## Search among crystals that contain hafnium for a target minimum direct gap

The question was which of 9 crystals that contain hafnium has a minimum direct gap of 1.5 eV, within 0.1 eV. We calculated the minimum direct gap for one candidate at a time with PBE in Quantum ESPRESSO 7.5. From earlier calculations we had the following values of formation energy for the candidates.

| candidate | formation energy (eV/atom) |
|---|---|
| HfO2 (Pca2_1) | −3.456 |
| Sr2HfTiO6 (Pmm2) | −3.237 |
| Mg2HfTiO6 (Fm-3m) | −2.549 |
| HfSi6C7 (R3m) | −0.176 |
| ZrHfTi2O8 (I-4m2) | −3.195 |
| Ba3HfTi2O9 (Pmm2) | −3.171 |
| ZrHfO4 (I4_1/amd) | −3.402 |
| ZrHf2GeO8 (P2) | −2.968 |
| KLiHfN2 (P-4m2) | −0.910 |

Earlier results for crystals that contain hafnium showed that those with a higher formation energy mostly have a smaller minimum direct gap. This guided the choice of candidates.

For KLiHfN2, the first candidate, the result was 2.6 eV.

Too high. The next candidate, HfSi6C7, had a higher formation energy of −0.176 eV/atom and came out at 1.4 eV.

That matched the target of 1.5 eV, and no further crystals were checked.